Adjusting biaxial strain in the (0001) plane to reach a target minimum direct gap in ZnSe (wurtzite)

The aim is to find the biaxial strain in the (0001) plane at which the minimum direct gap of ZnSe (wurtzite) reaches 0.902 eV, within 0.006 eV, using LDA calculations in FLEUR. All structures come from an earlier relaxation with PBE. We can run the calculations at -2, -1, 0, +1 and +2 %, and at no other settings.

A first run at -1 % comes out at 0.940 eV. That is too high, and one run does not show which way to go, so a second run follows at -2 %. It gives 0.941 eV. Next comes 0 %, on the other side, because the last step moved away from the target. The result is 0.925 eV. A straight line through the last two runs reaches the target at about +2.9 %. The nearest available setting is +2 %, which gives 0.811 eV. The results at 0 % and +2 % lie on either side of the target. A run at +1 %, between them, gives 0.900 eV. The search is complete after five runs, since the value meets the tolerance. For exactly 0.902 eV, the interpolated setting is about +0.92 %.